The task: find, among 10 sheets that contain hafnium, one with an electron affinity of 5.27 eV, to within 0.01 eV. Each candidate is calculated separately with PBE in GPAW 26.7.0 with local orbitals. These calculations start from structures relaxed with PBEsol. From earlier calculations, the band gap of each candidate is known:

| candidate | band gap (eV) |
|---|---|
| ZrHf2SeS5 | 0.82 |
| ZrHf2Se2S4 | 0.67 |
| ZrHfS4 | 0.99 |
| ZrHf2S6 | 1.04 |
| Zr2Hf2Se3S5 | 0.58 |
| ZrHf2Se4S2 | 0.45 |
| Zr2Hf2Se5S3 | 0.47 |
| Hf2Se3S | 0.44 |
| ZrHf2Se6 | 0.33 |
| ZrHfSeS3 | 0.68 |

In sheets that contain hafnium, band gap and electron affinity mostly rise together: a larger band gap goes with a larger electron affinity. Earlier results show this, and we use it here.

1. For ZrHfSeS3, the first candidate, the electron affinity is 5.32 eV.
2. The result is above the target. Next: a crystal with a smaller band gap, namely Zr2Hf2Se3S5 (0.58 eV). Result: 5.26 eV.

This is the crystal we wanted. It took two runs.